This search looks among 15 films with (11-20) faces that contain sulfur for one with an ionisation energy of 5.29 eV, within 0.07 eV. Candidates are calculated one by one with PBEsol in GPAW.

The mean nearest-neighbour distance of every candidate is known from earlier calculations. We list them below.

| candidate | crystal structure | film | mean nearest-neighbour distance (Å) |
|---|---|---|---|
| CdZnS2(11-20) | R3m | 5.9 Å | 2.322 |
| PbS(11-20) | NiAs type | 8.1 Å | 2.752 |
| MgCdSeS(11-20) | R3m | 8.3 Å | 2.453 |
| CdHgTeS(11-20) | R3m | 6.6 Å | 2.567 |
| TlBiS2(11-20) | R-3m | 4.1 Å | 2.655 |
| Zn2BeS3(11-20) | P3m1 | 3.7 Å | 2.127 |
| SnPbTeS(11-20) | R3m | 6.5 Å | 2.718 |
| BaCa2S3(11-20) | P-3m1 | 8.3 Å | 2.770 |
| InCuTeS(11-20) | R3m | 6.3 Å | 2.377 |
| ZnS(11-20) | wurtzite | 7.6 Å | 2.262 |
| ZnSiCS(11-20) | R3m | 6.6 Å | 1.951 |
| CdHgS2(11-20) | R3m | 8.3 Å | 2.472 |
| Pb2TeS(11-20) | P3m1 | 6.5 Å | 2.766 |
| KBiS2(11-20) | R-3m | 12.3 Å | 2.742 |
| Ge2SnS3(11-20) | P3m1 | 7.7 Å | 2.475 |

For films with (11-20) faces that contain sulfur, earlier results link the mean nearest-neighbour distance and the ionisation energy. A larger mean nearest-neighbour distance mostly means a lower ionisation energy. The choice of candidates follows this rule. The search begins with KBiS2(11-20). Its ionisation energy is 4.46 eV. Too low. A crystal with a smaller mean nearest-neighbour distance is next. MgCdSeS(11-20) has 2.453 Å and gives 6.10 eV. A linear estimate from the last two results gives a mean nearest-neighbour distance of about 2.596 Å. The closest remaining candidate is CdHgTeS(11-20), at 2.567 Å. It gives 5.33 eV. This crystal meets the target. The search took three runs.